The substitution energy across lead-doped crystals that contain nitrogen and the choice of a candidate

Which of 13 lead-doped crystals that contain nitrogen has a substitution energy of 3.132 eV, to within 0.300 eV? To answer this, the substitution energy is calculated candidate by candidate with PBEsol, using VASP 6.6.1. Values of the change in volume per atom from earlier calculations are available for all candidates and are listed below.

```
candidate   crystal structure                                                                defect  change in volume (%)
HfTiCN                    R3m                                            Pb-doped, cell of 28 atoms                  2.69
Al2GaIn2N5                R3m                                            Pb-doped, cell of 30 atoms                  1.47
GaAlN2                    R3m                                            Pb-doped, cell of 28 atoms                  4.66
AlGa3In4N8               P3m1                                            Pb-doped, cell of 48 atoms                  0.90
NbZn2BiN4                  Pm  Pb-doped, −0.75% biaxial strain in the (010) plane, cell of 32 atoms                 -0.29
InAlN2                    R3m                                            Pb-doped, cell of 28 atoms                  4.02
GaInAsN                  P3m1                                            Pb-doped, cell of 36 atoms                  1.46
Ti2Nb2CN3              I4/mmm                                            Pb-doped, cell of 32 atoms                  3.10
YSc2N3                   Pmmm                                            Pb-doped, cell of 24 atoms                 -0.32
AlIn3PN3                 P3m1                                            Pb-doped, cell of 32 atoms                  1.46
HfTi2N3                I4/mmm                                            Pb-doped, cell of 30 atoms                  3.58
TaBiSN2                 P-6m2                                            Pb-doped, cell of 30 atoms                  0.24
TaNb2VN4                 Pmm2                                            Pb-doped, cell of 32 atoms                  2.56
```

The choice of candidate follows a trend seen in earlier results for lead-doped crystals that contain nitrogen: where the change in volume per atom is larger, the substitution energy is mostly higher as well.

For Pb-doped TaNb2VN4, with which the search opens, the result is 7.625 eV. To bring the value down toward the target, a crystal with a smaller change in volume per atom is chosen next: Pb-doped NbZn2BiN4, at -0.29 %, which gives 0.517 eV. The straight line through the last two results hits the target near 0.76 % in change in volume per atom. Of the crystals left, Pb-doped AlGa3In4N8 is nearest, with 0.90 %. It comes out at 2.013 eV. From the last two results on a straight line, the target lies at about 1.79 % in change in volume per atom. The run on Pb-doped Al2GaIn2N5 (1.47 %) gives 2.369 eV. The search ends here without a match. Judging from the results so far and the rule that guided the selection, the sought crystal should have a change in volume per atom between 1.47 % and 2.56 %, yet none of the untried candidates falls within that interval. The closest result was that of Pb-doped Al2GaIn2N5, with 2.369 eV.